Our question concerns GaP (zinc blende): what biaxial strain in the (001) plane brings its mean nearest-neighbour distance to 2.370 Å, give or take 0.001 Å? To find out, we run PBE+D3 calculations in Quantum ESPRESSO. Only -0.75, 0, +0.75 and +1.5 % are available as settings for the runs, and any answer must be chosen from among them.

We begin with a run at +1.5 %, which gives 2.383 Å. Our current result is too high, and we know that stretching a crystal usually moves its atoms apart. This tells us which side of the range to search, and the next run, with 0 %, gives 2.370 Å. That is close enough to the target of 2.370 Å, and the search stops after two runs.